### Band gap of Ag2HgSiTeSe3 (Cm) versus biaxial strain in the (010) plane: search for a target value

The aim is to find the biaxial strain in the (010) plane at which the band gap of Ag2HgSiTeSe3 (Cm) reaches 0.850 eV, within 0.008 eV. Calculations with HSE06 in VASP are used. Calculations are available only at -1.5, -0.75, 0, +0.75 and +1.5 %.

We start at 0 % and obtain 0.801 eV. The result falls short of the target, but one run cannot show the direction. A second run, at +1.5 %, yields 0.705 eV. By linear estimate from the last two runs, the target lies at about -0.77 %. The run at -0.75 %, the nearest setting available, gives 0.834 eV. Continuing in the same direction, a run at -1.5 % gives 0.855 eV. This satisfies the target within tolerance, and the search ends. Between the runs, the interpolated setting for exactly 0.850 eV is about -1.321 %.